Searching crystals of space group P-62m for a target density

I searched 12 crystals of space group P-62m for a density of 9.0 g/cm³, allowing 0.3 g/cm³ either way, calculating one candidate at a time with PBEsol in GPAW. I already had the mean atomic mass of each candidate. The list follows.

```
candidate    mean atomic mass (u)
Ti3Nb3SiGe2                 66.18
YGaSi                       62.24
NaSrP                       47.19
ScAgSn                      90.51
NaSrSb                      77.46
Ni6BAs2                     56.98
PdWSi                      106.12
K5LiSe3                     48.82
Zr3Al3PdIr2                 93.94
Ti3Co3Si2Pb                 64.86
NaSrAs                      61.84
ZrHfAl2Au2                 119.60
```

The choice of candidates follows earlier results for crystals of space group P-62m: there, those whose mean atomic mass is higher mostly have a density that is higher as well. The first candidate was PdWSi. Its density came out as 12.5 g/cm³. That is too high, so I moved to a crystal with a lower mean atomic mass: NaSrSb, at 77.46 u. It gave 4.2 g/cm³. The last two results place the target at a mean atomic mass of about 94.03 u on a straight line. Nearest among the remaining crystals is Zr3Al3PdIr2 (93.94 u), which gave 9.1 g/cm³. The value is close enough to 9.0 g/cm³, so this crystal is the one I wanted, found after three runs.